Our goal was a lattice parameter a of 4.846 Å, within 0.004 Å, for Ca3PbO (Pm-3m). The question was which pressure gave this, and we found out by calculation with PBE in SIESTA. We restricted ourselves to 0, 1, 2 and 3 GPa, because no calculations could be carried out at any other setting.

We started at 0 GPa and got 4.877 Å. At this point the value was too high. We knew that pressure usually shortens the lattice parameters, so we chose 2 GPa as the next setting, on the side that this pointed to. It gave 4.821 Å. A linear estimate from the last two runs put the target near 1.1 GPa. We used 1 GPa, the closest setting we could take, and obtained 4.848 Å. That result fell within the tolerance of the target, and we ended the search after three runs.